Screening crystals of space group Pm that contain rhodium for a given shear modulus

To find which of 9 crystals of space group Pm that contain rhodium has a shear modulus of 54.66 GPa within 1.00 GPa, I calculated the candidates one by one with MACE-MPA-0 in MACE.

The mean nearest-neighbour distance of each candidate is known from earlier calculations and is listed below.

<table>
<tr><th>candidate</th><th>mean nearest-neighbour distance (Å)</th></tr>
<tr><td>Mn2Rh2Pb3Sb</td><td>2.715</td></tr>
<tr><td>Fe2PtRhB4</td><td>2.028</td></tr>
<tr><td>Mn2In3Rh2Sb</td><td>2.746</td></tr>
<tr><td>Al10Co3PtRh</td><td>2.439</td></tr>
<tr><td>Mn2Rh2SbAs3</td><td>2.453</td></tr>
<tr><td>Fe3Rh3AsP2</td><td>2.339</td></tr>
<tr><td>Mn2Rh2Bi3Sb</td><td>2.737</td></tr>
<tr><td>Cu3AgRh2</td><td>2.615</td></tr>
<tr><td>Al10Ni3PtRh</td><td>2.476</td></tr>
</table>

To choose among the candidates, I relied on earlier results for crystals of space group Pm that contain rhodium: in these, the shear modulus is mostly lower where the mean nearest-neighbour distance is larger. The shear modulus of Mn2Rh2Pb3Sb, the first candidate, is 21.98 GPa. To raise the result, I turned to Fe3Rh3AsP2, which has a smaller mean nearest-neighbour distance of 2.339 Å. Its result is 61.34 GPa. Linearly, the last two results suggest a mean nearest-neighbour distance of roughly 2.403 Å. The nearest remaining candidate, Al10Co3PtRh (2.439 Å), gives 66.87 GPa. This does not follow the rule of thumb: Al10Co3PtRh lies further from the target. The mean nearest-neighbour distance alone therefore does not decide the result, and I continued. Since the result exceeds the target, the next candidate has a larger mean nearest-neighbour distance. I took Cu3AgRh2 (2.615 Å) and obtained 55.32 GPa. That is within the tolerance of the target, and I stopped the search at this crystal.